Calculations with PBE in the unnamed plane-wave code are run on one candidate at a time to find which of 9 crystals of three elements has a volume per atom of 14.11 Å³, within 0.40 Å³.

The table gives the known mean atomic mass for every candidate.

```
candidate,structure,mean atomic mass (u)
PbTiO3,P4mm,60.61
GeSb3O2,P4/mmm,78.32
TiPd3Ge,P4/mmm,87.95
Zn4BeO,P4/mmm,47.76
La2TaO2,P4/mmm,98.15
Mg2Si3N3,P-62m,21.86
PdPt2S6,P-3m1,76.55
Ga2AsP,P4/nmm,61.34
GaIn2P3,I-4m2,65.38
```

Earlier results suggest that, within crystals of three elements, the volume per atom is mostly larger where the mean atomic mass is higher. This informs the next choice. A first calculation, for Ga2AsP, gives 20.00 Å³. Above target. Next is Zn4BeO, whose mean atomic mass is lower, at 47.76 u. It returns 13.94 Å³. The search ends with this crystal, which meets the target after two runs.